For ScAuGe (P6_3mc), we look for the pressure that brings the mean nearest-neighbour distance to 2.6769 Å, within 0.0030 Å. Each run uses PET-OMat-S in UPET. We can only run calculations at 0, 2.5, 5 and 10 GPa, so those are the settings we have to work with.

Running first at 0 GPa, we get 2.6971 Å. Right now we are too high. Here the physics helps: pressure usually brings the atoms closer together. That points us to 2.5 GPa, which gives 2.6780 Å. That is within the tolerance, so we stop here after two runs.